Setting the biaxial strain in the (0001) plane to get the target volume per atom for MoSe2 (P6_3/mmc)

To see where the volume per atom of MoSe2 (P6_3/mmc) comes to 19.821 Å³ within 0.090 Å³, I varied the biaxial strain in the (0001) plane and calculated each case with LDA in GPAW. Of all the settings, only -3, -1.5, 0, +1.5 and +3 % are open to me for runs.

At 0 %, the first result was 19.357 Å³. The last result was too low, and since stretching a crystal usually gives it more volume, +1.5 % was the sensible next setting. That run gave 19.795 Å³. That falls within the tolerance, so I did not need further runs. It took two runs in all.